## Finding a target density among crystals that contain selenium

Among 12 crystals that contain selenium, one is sought with a density of 8.92 g/cm³, within 0.20 g/cm³. Since each density must be calculated with r2SCAN+rVV10 in the unnamed plane-wave code, the candidates are taken one by one. The table below lists the candidates together with their mean atomic mass, which is already known.

```
candidate    structure  mean atomic mass (u)
Sb2TeSe2          R-3m                   106
PbSeO3          P2_1/m                    67
HfTi2Se6         P-31m                    83
Al8Te2Se3S3       P3m1                    50
Sn3Se3S         P2_1/m                    89
Pt2Re2Te7Se       P3m1                   145
Pt2TeSeS2         P3m1                   110
MoSe2        CdI2 type                    85
Sc2TeSe2          R-3m                    75
PbAs2Te2Se2       R-3m                   110
Zn4CdSe2S3         R3m                    63
Ge4SeS3             Pm                    58
```

In earlier results for crystals that contain selenium, the mean atomic mass and the density mostly rise together: a higher mean atomic mass goes with a higher density. This is used to select the next candidate. For Sn3Se3S, taken first, the result is 5.67 g/cm³. Since the value lies below the target, Pt2Re2Te7Se follows, with its higher mean atomic mass of 145 u. It yields 9.49 g/cm³. Too high. We move to a lower mean atomic mass and take Pt2TeSeS2, whose mean atomic mass is 110 u. The result is 8.78 g/cm³. With this value the target of 8.92 g/cm³ is met within the tolerance, and this crystal is taken as the one sought.